Selecting from point defects in crystals that contain silicon by substitution energy

Our task is to find, among 9 point defects in crystals that contain silicon, a crystal whose substitution energy is 6.1 eV, within 0.2 eV. Each candidate is calculated in turn with PBE, using the unnamed plane-wave code.

Earlier calculations give the following values of change in volume per atom for the candidates.

```
candidate,crystal structure,defect,change in volume (%)
Si3SnO8,Immm,"Ga-doped, cell of 48 atoms",1.98
Si4Ge5Pb,I-4m2,"As-doped, cell of 50 atoms",0.22
ZrPt3Si4,Pm,"Ge-doped, cell of 32 atoms",0.75
Si2GeO6,C2,"In-doped, cell of 36 atoms",4.03
SiC,P6_3mc,"Al-doped, cell of 32 atoms",1.02
Si4GeC5,P3m1,"Bi-doped, cell of 40 atoms",3.39
SiGeO4,Cmmm,"N-doped, cell of 24 atoms",0.96
AlCuSiSe4,Ama2,"Ag-doped, cell of 42 atoms",1.43
Si7Sn,P-43m,"P-doped, cell of 32 atoms",-0.69
```

To choose the next candidate, we use a trend seen in earlier results for point defects in crystals that contain silicon: where the change in volume per atom is larger, the substitution energy is mostly higher as well.

1. First we calculate P-doped Si7Sn and find 0.4 eV.
2. We fall short of the target, so the next candidate is Bi-doped Si4GeC5, with a larger change in volume per atom of 3.39 %. Its result is 6.0 eV.

The search is finished, since this crystal comes close enough to 6.1 eV. It took two runs.